# Adjustment of biaxial strain in the (001) plane to reach a prescribed strain normal to the plane for GdSn3 (Cu3Au type)

The biaxial strain in the (001) plane at which the strain normal to the plane of GdSn3 (Cu3Au type) reaches -3.8 % within 0.4 % is sought. It is determined by CHGNet 0.3.0 calculations with the chgnet package. The settings available for runs are limited to -2, -1, +1 and +2 %.

At +1 %, a value of -1.9 % is obtained. It is known that a crystal that is stretched in a plane usually gets thinner across it. With the current value too high, +2 % was therefore chosen next, and -3.6 % was obtained. Since the target is reached within the tolerance, the search is complete.